# Search over share of Ge replaced by Si for a target longitudinal speed of sound in PdPtGe (Pm)

This search looks for the share of Ge replaced by Si that brings the longitudinal speed of sound of PdPtGe (Pm) to 4.500 km/s within 0.020 km/s. All runs use PET-OMat-S in UPET. The available settings were limited to 0, 33.3, 66.7 and 100 %.

The search begins at 33.3 %, with a result of 4.066 km/s.

The result lies below the target. To find out which way to move, the next run is made at 100 %, which gives 4.495 km/s.

This is within the tolerance, and the search ends after two runs.